**Transverse strain of MgAlInO4 (Imma) as a function of strain along [001] under uniaxial stress, and where it meets the target**

Using PBEsol in VASP, I looked for the strain along [001] under uniaxial stress that brings the transverse strain of MgAlInO4 (Imma) to -0.76 %, to within 0.08 %. Keep in mind that we can run it at -2, -1, +1 and +2 %, and at no other setting.

I started at -2 %, which gave 0.78 %. Up to now the value is too high. It is known that a crystal that is stretched in one direction usually shrinks across it. Following that, the search moves on to +1 %, where the result is -0.37 %. A linear estimate from the last two runs gives about +2.0 %. The next run was therefore at +2 %, the nearest available setting, with a result of -0.73 %. That meets the target within the tolerance, so there was no need to go further. In all, the search used three runs.